The task is to identify, from 12 bismuth-doped crystals, a crystal whose change in volume per atom equals 4.245 % within 0.200 %. I proceed candidate by candidate, calculating the change in volume per atom with MACE-MPA-0 in MACE.

The following table summarises the distance to the site's neighbours of each candidate, taken from calculations carried out earlier.

```
candidate    crystal structure                      defect  mean distance to neighbours (Å)
Cd4Se3S                   P3m1  Bi-doped, cell of 32 atoms                           2.8205
Pd2Si                    P-62m  Bi-doped, cell of 27 atoms                           2.6921
Al                         hcp  Bi-doped, cell of 48 atoms                           3.0210
VO2                   P4_2/mnm  Bi-doped, cell of 24 atoms                           2.2099
SiGe4                    I-4m2  Bi-doped, cell of 30 atoms                           2.6887
TiO2                  P4_2/mnm  Bi-doped, cell of 24 atoms                           2.2810
SnPbSe2                   R-3m  Bi-doped, cell of 28 atoms                           3.0054
HfSn3S8                   R-3m  Bi-doped, cell of 24 atoms                           2.7733
Ti3WO8                    Cmmm  Bi-doped, cell of 24 atoms                           2.3060
HfSnS4                    Imma  Bi-doped, cell of 24 atoms                           2.7815
Mg2Hg2TeSe3               P3m1  Bi-doped, cell of 32 atoms                           2.7892
Cs4Au7Sn2                 R-3m  Bi-doped, cell of 26 atoms                           2.8802
```

Among bismuth-doped crystals, a larger distance to the site's neighbours has mostly gone together with a smaller change in volume per atom in earlier results, and I let this guide my choice. The first candidate is Bi-doped TiO2, with a change in volume per atom of 11.910 %. The result is above the target. Moving to a larger distance to the site's neighbours, I took Bi-doped Cs4Au7Sn2, at 2.8802 Å, which gives 1.307 %. A straight line through the last two results puts the target at a distance to the site's neighbours of about 2.7142 Å. Of the remaining candidates, Bi-doped Pd2Si comes nearest, at 2.6921 Å, and it gives 4.336 %. That matches the target of 4.245 %, and the search among the crystals is complete.